This search targets an electron affinity of 3.80 eV, within 0.02 eV, for Si (diamond). The variable is the thickness of a hydrogen-capped film with (111) faces, and PBE calculations in Quantum ESPRESSO supply each value. We restrict the runs to 6.3, 9.4, 12.6 and 15.7 Å, and no intermediate settings are computed.

The search starts at 15.7 Å, where the result is 3.84 eV.
With the first run at the edge of the range and its value too high, every remaining candidate lies on one side. The search turns to 9.4 Å and obtains 3.70 eV.
The target sits between the values at 9.4 Å and 15.7 Å. The intermediate setting 12.6 Å gives 3.79 eV.
This meets the target of 3.80 eV within the tolerance, so no further runs are needed.